**How I found the strain along [010] under uniaxial stress for a chosen transverse strain in V2Mn2O7 (C2/m)**

I searched for the strain along [010] under uniaxial stress at which the transverse strain of V2Mn2O7 (C2/m) comes to 0.87 %, with a tolerance of 0.08 %, running PBE in GPAW 26.7.0. Runs are only possible at -2.4, -1.2, +1.2 and +2.4 %, so I'll stick to those.

My first run was at +2.4 %, which gives −0.86 %.

At this point the value is too low. Since a crystal that is stretched in one direction usually shrinks across it, I moved to −1.2 %, which gave 0.40 %.

From a linear estimate on the last two runs, the target should be at about −2.5 %. I went with −2.4 %, the nearest option, and it gives 0.82 %.

That is within the tolerance, so I stopped there.

To sum up, here is each run in the sequence I carried them out:

```json
[
  {"strain (%)": 2.4, "transverse strain (%)": -0.86},
  {"strain (%)": -1.2, "transverse strain (%)": 0.40},
  {"strain (%)": -2.4, "transverse strain (%)": 0.82}
]
```